**Adjusting biaxial strain in the (100) plane to set the effective electron mass of V2O5 (Pmmn)**

Calculations with PBEsol in Quantum ESPRESSO 7.5 were used to find the biaxial strain in the (100) plane that brings the effective electron mass of V2O5 (Pmmn) to 2.715 mₑ within 0.004 mₑ. Calculations are available only at -0.5, 0, +0.5 and +1 %.

A first run was made at 0 %. It gives 2.683 mₑ. The value is too low. To determine the direction of change, a second run at +0.5 % was made, which gives 2.714 mₑ. The result agrees with the target of 2.715 mₑ within the tolerance, so no further runs were made.